At which biaxial strain in the (10-10) plane does the volume per atom of GaInCu2O4 (P-3m1) reach 12.52 Å³, within 0.02 Å³? I answer this with PET-MAD-S 1.6 calculations in UPET. Runs are possible at -2, -1, 0, +1 and +2 %, and at no settings outside this list.

The run at 0 % comes first and gives 12.27 Å³. So far the result has been too low. Stretching a crystal usually gives it more volume, which is why I chose +1 % for the next run. The result was 12.39 Å³.

Drawing a straight line through the last two points, I expect the target at about +2.1 %. The run at +2 %, the nearest setting, gives 12.52 Å³. That is within the tolerance, so the search stops here.